Which biaxial strain in the (001) plane brings the mean nearest-neighbour distance of Ti2CN (P4/mmm) to its target value

We have been determining, by calculation with GFN1-xTB in tblite 0.8.0, which biaxial strain in the (001) plane gives Ti2CN (P4/mmm) a mean nearest-neighbour distance of 2.0748 Å to within 0.0020 Å. Only the settings 0, +1, +2 and +3 % were available for runs, and no values between them have been computed.

The first run, at 0 %, gave 2.1175 Å. After the first run, made at an extreme of the range, came out too high, the direction of the search was fixed, and the following run at +1 % produced 2.1054 Å. Following a straight line through the previous two results, we expected to meet the target at about +3.5 %. The closest available setting, +3 %, gave 2.0749 Å. The result matches the target of 2.0748 Å within the tolerance, and with three runs made the search was finished.